# Finding the biaxial strain in the (001) plane that gives KNiPS4 (P4_2/mnm) the effective electron mass we want

We now use VASP and TPSS to find out at what biaxial strain in the (001) plane the effective electron mass of KNiPS4 (P4_2/mnm) comes to 1.141 mₑ, allowing a tolerance of 0.010 mₑ. The crystal structures used here had already been relaxed with r2SCAN, which is a different method. Runs are possible at 0, +1, +2 and +3 %, and at no other settings in between or beyond these.

A first run at +2 % returns 1.224 mₑ. We are above the target, and we cannot tell from one result which way to go. A run at +3 % gives 1.313 mₑ. If we draw a straight line through the last two results, it meets the target at roughly +1.1 %. We therefore run at +1 %, the closest available setting, and get 1.142 mₑ. This is within the tolerance, so the search ends here.